We search for the biaxial strain in the (10-10) plane that brings the mean nearest-neighbour distance of BaTiSi3O9 (P-6c2) to 1.706 Å. The tolerance is 0.001 Å. All runs use rigid-ion Morse in LAMMPS. The settings available for runs are -1, -0.5, 0, +0.5 and +1 %, and no others.

A run at 0 % comes first. It gives 1.704 Å. The value so far is too low. We know that stretching a crystal usually moves its atoms apart. This points to +1 % as the next setting. It gives 1.709 Å. The last two runs, joined by a straight line, hit the target near +0.40 %. The closest available setting is +0.5 %, which gives 1.706 Å. This is within the tolerance of the target, 1.706 Å. The search ends here, after three runs.